Goal: a lattice parameter b of 16.39 Å for MgSn5O6 (single layer), within 0.04 Å, by varying the share of Sn replaced by Ge. All runs use MACE-MPA-0 in MACE. Calculations can be run at 0, 20, 60, 80 and 100 % and at no other settings.

The search starts at 20 % with a result of 16.18 Å.

The result lies below the target, and a single run gives no direction. The run at 0 % gives 16.37 Å. The tolerance is met, which completes the search after two runs.